The task is to find one of 13 crystals of space group Cmcm whose volume per atom is 27.51 Å³, within 0.90 Å³. The volume per atom is obtained from calculations with PBE in VASP, made for a single candidate at a time.

Each candidate's mean atomic mass is known beforehand, as the following table shows.

```
candidate     mean atomic mass (u)
CoMo3BC2                        55
MoB                             53
TmMn2Al10                       42
Li2InPb                         84
Fe3MoB3                         42
Au2PbSb2                       169
NdMnAl4                         51
CsYCdSe3                        95
PrCr2GaC                        65
SmFe2SiB                        60
Er2Mn2Ge3                       95
Ba4Cr2Cd3As6                    96
CsHoMnSe3                       98
```

In earlier results for crystals of space group Cmcm, the mean atomic mass and the volume per atom have mostly risen together, so that a higher mean atomic mass points to a larger volume per atom. This serves as a guide for the search.

Taking PrCr2GaC as the first candidate, we obtain a volume per atom of 15.50 Å³. The value is below the target, and the next candidate is therefore CsHoMnSe3, whose mean atomic mass of 98 u is higher. Its result is 31.40 Å³. To bring the result down, a crystal with a lower mean atomic mass is chosen, namely Li2InPb at 84 u, and it yields 21.42 Å³. To raise the result, a crystal with a higher mean atomic mass is chosen, namely Ba4Cr2Cd3As6 at 96 u, and it yields 27.70 Å³. With this value inside the tolerance, the crystal in question has been found.